Using MACE 0.3.16 with MACE-MPA-0, the workflow calculates the maximum zone-centre phonon frequency without LO shift of 12 crystals that contain bismuth one by one until it finds a value of 503.04 cm⁻¹, within 20.00 cm⁻¹. The mean atomic mass of every candidate is already known and is listed in the table below.

| candidate | mean atomic mass (u) |
|---|---|
| GaInBi2O6 (P-3m1) | 70 |
| Sr2TaBiO6 (I4/m) | 66 |
| K2Ca2BiAs (P4mm) | 74 |
| GaAu2BiO4 (P-3m1) | 92 |
| ZnSiBi2 (P4/mmm) | 128 |
| KZr2BiO6 (P4/mmm) | 53 |
| CsLi6BiO6 (R-3m) | 34 |
| CoAg2Bi (Heusler) | 121 |
| RhBiSO2 (P4mm) | 75 |
| NaBiTe2 (I4_1/amd) | 122 |
| BaSrInBiSe6 (F-43m) | 102 |
| Ca4BiPO (I4mm) | 59 |

Earlier results for crystals that contain bismuth indicate that a higher mean atomic mass mostly goes with a lower maximum zone-centre phonon frequency without LO shift, and the workflow uses this to choose among the candidates.

Starting the search, CoAg2Bi is calculated first and gives 109.35 cm⁻¹. With the last result too low, K2Ca2BiAs is chosen next for its lower mean atomic mass of 74 u. Its calculation gives 187.82 cm⁻¹. This is too low, so the next candidate should have a lower mean atomic mass. The choice is CsLi6BiO6, whose mean atomic mass is 34 u, and it gives 551.24 cm⁻¹. With the last result too high, KZr2BiO6 is chosen next for its higher mean atomic mass of 53 u. Its calculation gives 769.65 cm⁻¹. Contrary to the rule of thumb, KZr2BiO6 lands further from the target, so the mean atomic mass cannot be the only factor. The search goes on. Since the result lies above the target, a crystal with a higher mean atomic mass is taken next: GaInBi2O6, at 70 u, which gives 499.22 cm⁻¹. Since the result lies within the tolerance around the target of 503.04 cm⁻¹, this crystal is the one sought, and the search is complete.